The task is to find the biaxial strain in the (001) plane at which the strain normal to the plane of NiCu4Ag2Pt (P4/mmm) reaches 1.888 %, within 0.400 %. EAM calculations in LAMMPS provide the answer. The available runs cover -2.4, -1.2, +1.2 and +2.4 % and no settings in between.

At +2.4 %, the first run yields −3.093 %. The current result is too low, and a crystal that is stretched in a plane usually gets thinner across it. The search therefore tries +1.2 % next and obtains −1.642 %. The straight line through the two latest runs hits the target at about −1.7 %. We take −1.2 %, the nearest setting, and obtain 1.853 %. This is close enough to 1.888 % to meet the tolerance, so no further runs follow.